We search 12 crystals of space group P3m1 for a density of 6.021 g/cm³ within 0.300 g/cm³, computing one candidate at a time with MACE-MPA-0 in MACE. Here is the known mean atomic mass of each candidate.

| candidate | mean atomic mass (u) |
|---|---|
| CrWMoN3 | 62.3 |
| Si2Ge5C | 53.9 |
| ScZr3GaIn | 83.9 |
| Ge13Pb3 | 97.9 |
| In2Cu2Ag2Au3 | 129.3 |
| Sc2Al5BN8 | 21.7 |
| MgZn3Se2S2 | 55.3 |
| ZnCoTe2 | 94.9 |
| GePb2C | 124.8 |
| Cu2Au4Pd3Sb3 | 133.3 |
| Si4Sn5C7 | 49.4 |
| Cr2AlWN4 | 46.4 |

The choice follows a trend from earlier results for crystals of space group P3m1. Where the mean atomic mass is higher, the density is mostly higher as well.

First you compute Si4Sn5C7 and get 5.571 g/cm³.

The result lies below the target. You move to a higher mean atomic mass and pick MgZn3Se2S2 (55.3 u), which yields 4.027 g/cm³.

The rule of thumb fails for MgZn3Se2S2, whose result lies further from the target. Other factors besides the mean atomic mass matter, and the search continues. Since the value falls short of the target, ZnCoTe2 comes next, with a higher mean atomic mass of 94.9 u. It gives 5.889 g/cm³.

That matches the target of 6.021 g/cm³, and the search ends after three runs.